### Searching films with (110) faces for a given electron affinity

A crystal is sought among 14 films with (110) faces whose electron affinity lies within 0.1 eV of 2.6 eV. The candidates are calculated in turn with PBEsol, run in GPAW 26.7.0.

Earlier calculations have already determined the band gap of each candidate. These values are listed here.

<table>
<tr><th>candidate</th><th>crystal structure</th><th>film</th><th>band gap (eV)</th></tr>
<tr><td>InSb(110)</td><td>–</td><td>9 Å, Sb at the surface</td><td>0.7</td></tr>
<tr><td>SnO2(110)</td><td>rutile</td><td>6.7 Å</td><td>1.2</td></tr>
<tr><td>GaSb(110)</td><td>zinc blende</td><td>10.8 Å</td><td>0.5</td></tr>
<tr><td>BN(110)</td><td>zinc blende</td><td>7.6 Å</td><td>2.4</td></tr>
<tr><td>NaCl(110)</td><td>rock salt</td><td>9.9 Å</td><td>4.3</td></tr>
<tr><td>Si2N2O(110)</td><td>–</td><td>9 Å, N at the surface</td><td>3.7</td></tr>
<tr><td>BeO(110)</td><td>P4_2/mnm</td><td>11.4 Å</td><td>1.5</td></tr>
<tr><td>MgGeAs2(110)</td><td>I-42d</td><td>8.4 Å</td><td>0.8</td></tr>
<tr><td>CdO(110)</td><td>zinc blende</td><td>9.0 Å</td><td>0.5</td></tr>
<tr><td>ScPdSb(110)</td><td>half-Heusler</td><td>4.4 Å</td><td>0.5</td></tr>
<tr><td>KCl(110)</td><td>rock salt</td><td>13.3 Å</td><td>4.5</td></tr>
<tr><td>CuI(110)</td><td>zinc blende</td><td>10.5 Å</td><td>1.6</td></tr>
<tr><td>Na2BrCl(110)</td><td>P4/mmm</td><td>8.7 Å</td><td>4.6</td></tr>
<tr><td>Ti2N2O(110)</td><td>Cmc2_1</td><td>5.1 Å</td><td>2.3</td></tr>
</table>

For films with (110) faces, earlier results suggest that a larger band gap usually comes with a smaller electron affinity, so the choice follows that trend. For CuI(110), chosen first, the result is 3.1 eV. The result is above the target. The next candidate should have a larger band gap, and Ti2N2O(110) (band gap 2.3 eV) gives 2.6 eV. Since this value is within the tolerance of the target, the crystal is the one sought, found after two runs.